Finding the strain along [001] under uniaxial stress that gives Sr2NbAlO6 (P4/mmm) a chosen transverse strain

Here we look for the strain along [001] under uniaxial stress at which the transverse strain of Sr2NbAlO6 (P4/mmm) equals 0.46 %, within 0.04 %, based on PBEsol calculations in VASP 6.6.1. Runs are available only at the following settings: -2, -1, +1 and +2 %.

At +2 %, the starting point, the result is −0.42 %. The value so far is too low. Since a crystal that is stretched in one direction usually shrinks across it, the next setting to try is −1 %, and it gives 0.22 %. Drawing a straight line through the last two results puts the target near −2.1 %. The closest setting on offer is −2 %, and it gives 0.45 %. This is close enough to 0.46 %, so no further runs are needed.

Each run described above appears in the table below, in the order in which it was carried out.

```
strain (%)  transverse strain (%)
2                           −0.42
−1                           0.22
−2                           0.45
```